At which biaxial strain in the (0001) plane does the band gap of SnS2 (P6_3mc) reach 1.08 eV, to within 0.01 eV? Calculations with PBE+D3(BJ) in the unnamed code answer the question. The available runs cover -1.6, -0.8, 0, +0.8 and +1.6 % and nothing in between.

We start at -0.8 % and obtain 1.15 eV. To see which way the value moves after a first result that is too high, we add a run at -1.6 % and obtain 1.21 eV. The last two results, joined by a straight line, suggest about +0.13 %. At 0 %, the nearest setting on offer, the value is 1.08 eV. This result falls inside the tolerance, and the search stops here.